For SiC (zinc blende), the biaxial strain in the (001) plane is varied until the mean nearest-neighbour distance reaches 1.9050 Å, within 0.0020 Å. Each value comes from PBE+D3(BJ) in GPAW. The calculations can be run at -2, -1, 0, +1 and +2 % and at no other settings.

The search begins at 0 %, with a result of 1.8873 Å. The current result is too low, and stretching a crystal usually moves its atoms apart. The search therefore moves to +2 % and obtains 1.9037 Å. This is within the tolerance, so the search ends.